## Finding the right pressure for the mean nearest-neighbour distance of Co2Ni2As3P (Pmm2)

The aim was a mean nearest-neighbour distance of 2.278 Å for Co2Ni2As3P (Pmm2), within 0.003 Å, by adjusting the pressure. All runs were PBEsol calculations in VASP. The calculations can only be run at 0, 5, 10, 15 and 20 GPa.

I started at 20 GPa, which gave 2.263 Å.

Because pressure usually brings the atoms closer together, a value that is too low tells you which side of the range to search. I therefore went to 10 GPa and got 2.292 Å.

A linear estimate from the last two points puts the target at roughly 14.8 GPa, so the next run was at 15 GPa, the closest available setting, giving 2.277 Å.

That falls within the tolerance, so no further runs were needed.